### Selection of crystals of two elements by Debye temperature

Among 8 crystals of two elements, one is sought whose Debye temperature equals 505 K, to within 8 K. Candidates are calculated one after another with GFN1-xTB, using tblite.

Previous calculations have established the mean nearest-neighbour distance of each candidate, and these values are summarized in the table.

| candidate | structure | mean nearest-neighbour distance (Å) |
|---|---|---|
| Si5Sn3 | Pm | 2.4433 |
| SiGe | zinc blende | 2.4678 |
| TaW7 | Cmmm | 2.7781 |
| RuO2 | Pa-3 | 1.9995 |
| Si5Sn | I-4m2 | 2.4400 |
| CrW7 | C2/m | 2.7583 |
| Si3Sn5 | P3m1 | 2.6286 |
| Nb4Se3 | R-3m | 2.6485 |

Earlier results for crystals of two elements show that those with a larger mean nearest-neighbour distance mostly have a lower Debye temperature, and this tendency guides the choice of candidates.

1. The first candidate is Si5Sn3, and its Debye temperature comes out at 302 K.
2. The value lies below the target. The next candidate is therefore RuO2, with a smaller mean nearest-neighbour distance of 1.9995 Å, and its calculation yields 505 K.

With 505 K, RuO2 satisfies the target of 505 K, after two runs.